The question is which biaxial strain in the (001) plane gives Zr2HfTiO8 (C222) a mean nearest-neighbour distance of 1.9827 Å, within 0.0004 Å. Runs at several settings with LDA in VASP answer it. For reference, the available settings are -3, -2, -1 and 0 %, and no others.

We begin at -1 %, which gives 1.9880 Å. The current value is too high. From physics, stretching a crystal usually moves its atoms apart, so the search steps to -3 %. This gives 1.9826 Å. That is close enough to the target of 1.9827 Å, and the search stops here. The exact target of 1.9827 Å would lie at about -2.96 %, by interpolation between the runs.